The task is to identify, among 12 copper-doped crystals, a crystal whose substitution energy equals 0.8 eV within 0.1 eV. Calculations are performed with r2SCAN in the unnamed code for one candidate at a time. For each candidate, the distance to the site's neighbours is already known from previous calculations, as the table shows.

| candidate | crystal structure | defect | mean distance to neighbours (Å) |
|---|---|---|---|
| NaCdSb | Pnma | Cu-doped, cell of 24 atoms | 2.735 |
| Mg2ZnO3 | P-3m1 | Cu-doped, cell of 48 atoms | 2.122 |
| KZnF3 | cubic perovskite | Cu-doped, cell of 40 atoms | 2.022 |
| NiSi2 | fluorite | Cu-doped, cell of 24 atoms | 2.385 |
| Ag2S3 | Fdd2 | Cu-doped, cell of 30 atoms | 2.231 |
| MgTiNi2Sb2 | I-42d | Cu-doped, cell of 24 atoms | 2.627 |
| ZnAg2SiS4 | Pc | Cu-doped, cell of 32 atoms | 2.293 |
| Co3Ni2Si10 | C2/m | Cu-doped, cell of 30 atoms | 2.373 |
| CdHgTeS | R3m | Cu-doped, cell of 28 atoms | 2.475 |
| Al4RhRu3 | Im-3m | Cu-doped, cell of 32 atoms | 2.614 |
| Ir3Mo | P6_3/mmc | Cu-doped, cell of 24 atoms | 2.720 |
| GaAs | zinc blende | Cu-doped, cell of 32 atoms | 2.363 |

The choice of candidate follows a trend seen in earlier results for copper-doped crystals: where the distance to the site's neighbours is larger, the substitution energy is mostly lower.

For Cu-doped Co3Ni2Si10, with which the search opens, the result is 1.6 eV. The result is above the target, so we continue with Cu-doped CdHgTeS, a candidate with a larger distance to the site's neighbours (2.475 Å), and obtain 1.0 eV. Because the last result is too high, we move to Cu-doped Al4RhRu3, whose distance to the site's neighbours of 2.614 Å is larger. The calculation yields 1.3 eV. Contrary to the guiding rule, Cu-doped Al4RhRu3 moved the result away from the target, indicating that more than the distance to the site's neighbours is involved. We continue with the remaining candidates. Since the result lies above the target, we turn to a crystal with a larger distance to the site's neighbours, namely Cu-doped Ir3Mo at 2.720 Å. It gives 1.1 eV. Since the result lies above the target, we turn to a crystal with a larger distance to the site's neighbours, namely Cu-doped NaCdSb at 2.735 Å. It gives 0.9 eV. This lies within the tolerance around the target of 0.8 eV, so this crystal is the one sought, found after five runs.